**Finding a crystal with a chosen band gap among crystals that contain cadmium**

The search covers 14 crystals that contain cadmium. Its aim is a band gap of 1.7 eV, within 0.2 eV. Each step is one calculation with HSE06@PBE in GPAW 26.7.0. Before these calculations, all structures were relaxed with PBEsol. The mean atomic mass of each candidate is already known. The table lists it.

| candidate | mean atomic mass (u) |
|---|---|
| Zn2Cd4Te3Se3 (P3m1) | 100 |
| ZnCd3SeS3 (R3m) | 72 |
| Ga2CdO4 (Cc) | 45 |
| Cd4HgSe5 (Cm) | 105 |
| Sr3CdF8 (C2/m) | 44 |
| ZnBe2Cd3S6 (P1) | 51 |
| BeCd2Te2Se (P3m1) | 95 |
| ZrCdO3 (R3c) | 50 |
| ZnCdSi2S6 (R3) | 43 |
| Cs2ZnCdO3 (Pc) | 70 |
| Zn2Cd2TeSeS2 (P-42_1m) | 78 |
| CdZnS2 (Pm) | 60 |
| Li2ZnCdF6 (R3) | 31 |
| Zn6Cd2Se3S5 (P3m1) | 63 |

Among crystals that contain cadmium, a higher mean atomic mass mostly goes with a smaller band gap. This rule comes from earlier results. It is used to pick the next candidate. First, ZnBe2Cd3S6 is calculated. It gives 3.0 eV. This is above the target. The next candidate should have a higher mean atomic mass. The choice is Cs2ZnCdO3 (70 u), which gives 2.5 eV. The last two results, joined by a straight line, suggest a mean atomic mass of about 100 u. Among those left, Zn2Cd4Te3Se3 (100 u) is closest, and it gives 0.9 eV. If the last two results are joined by a straight line, the target corresponds to a mean atomic mass of roughly 85 u. Among those not yet calculated, Zn2Cd2TeSeS2 (78 u) is nearest, and the result is 1.7 eV. With 1.7 eV, Zn2Cd2TeSeS2 lies within the tolerance. The search is complete after four runs.